To find a crystal among 9 crystals of space group P6/mmm with a volume per atom of 23.84 Å³ (within 0.50 Å³), candidates were calculated one after another at the PBE level using the unnamed plane-wave code.

The table below gives the known mean atomic mass for all candidates.

```
candidate  mean atomic mass (u)
GaSb2Te2                    114
NaTi3Bi2                     97
Hf4Te                       168
B3C                          11
Sn5P2S2                      80
CsZn2                        88
Bi6O                        181
Ba2C                         96
SrHfSb2                     127
```

Among crystals of space group P6/mmm, a higher mean atomic mass has mostly gone with a larger volume per atom in earlier results, and the choice of candidates is guided by this. The first candidate is CsZn2, with a calculated volume per atom of 35.36 Å³. As the result is too high, B3C was taken next because of its lower mean atomic mass, 11 u, and it gives 7.36 Å³. With the result below the target, we turned to Sn5P2S2, whose mean atomic mass of 80 u is higher, and found 23.62 Å³. With this result, the search has found the crystal it was looking for, after three runs.